**Tuning the volume per atom of Ag3Sn (Pmmn) by biaxial strain in the (001) plane**

Search over biaxial strain in the (001) plane for Ag3Sn (Pmmn). Target volume per atom: 18.53 Å³ within 0.03 Å³. Each run is a PBEsol calculation in VASP. The choice is limited to -2.4, -1.2, 0, +1.2 and +2.4 %. Runs at other settings are not possible.

The search starts at −1.2 %, which gives 18.00 Å³.

The result is too low. From physics, stretching a crystal usually gives it more volume. That points to 0 % as the next setting. 0 % gives 18.16 Å³.

The last two points on a straight line give about +2.8 % for the target. The run goes to +2.4 %, the nearest option, and gives 18.53 Å³.

The target was 18.53 Å³. This result is within the tolerance. No further runs are needed.